For InAlN2 (P-4m2), a minimum direct gap of 1.167 eV is wanted, within 0.007 eV. The pressure that gives it is found from PBEsol calculations in FLEUR MaX-R8.1. Available settings: 0, 1.5, 3 and 6 GPa. No other settings can be run.

First, 0 GPa is tried. It gives 1.130 eV. Too low a value was returned by the first run. That run had been made at an extreme setting. For this reason the remaining candidates all lie on one side, and 1.5 GPa is taken next. The result is 1.168 eV. The result is close enough to 1.167 eV, and the search is complete. Interpolated between runs, the exact value 1.167 eV would lie at about 1.46 GPa.